To see at which strain along [1-100] under uniaxial stress AlGaInSb3 (P3m1) attains a mean nearest-neighbour distance of 2.6762 Å, within 0.0005 Å, we run a sequence of calculations with PBEsol in GPAW. It is worth stating the constraint explicitly: the only settings available for runs are -2, -1, 0, +1 and +2 %.

The first run, at 0 %, gives 2.6788 Å. The value so far is too high. Since stretching a crystal usually moves its atoms apart, the next setting should lie on the side this indicates, and so we take -1 %, which gives 2.6759 Å. This result is within the tolerance, so the search is finished. An interpolation between the runs places exactly 2.6762 Å at roughly -0.90 %.